Calculations with AM05 in SIESTA, done for one candidate at a time, are used to find which of 11 crystals of space group Pm-3m has a Debye temperature of 152 K, within 20 K.

For each candidate, earlier calculations provide the volume per atom:

```
candidate	volume per atom (Å³)
K4HI3	42.406
Y3InN	21.776
Rb3NaF4	20.683
TiO	11.000
K4I3Cl	42.817
Ta3MoC4	10.729
K4H3I	33.188
NbO	12.288
RbNa3F4	16.309
Ba3GeO	30.652
K4ICl3	36.285
```

For crystals of space group Pm-3m, earlier results point to a trend: a larger volume per atom mostly comes with a lower Debye temperature. The choice of candidates follows it.

1. First comes Ba3GeO, whose Debye temperature comes out as 234 K.
2. This is too high, so a crystal with a larger volume per atom comes next: K4ICl3, whose volume per atom is 36.285 Å³. It gives 187 K.
3. Next is K4HI3, with a volume per atom of 42.406 Å³, closest among the remaining candidates to the estimate of 40.480 Å³ from a straight line through the last two results. It gives 143 K.

This is the crystal that was looked for, and the search ends here.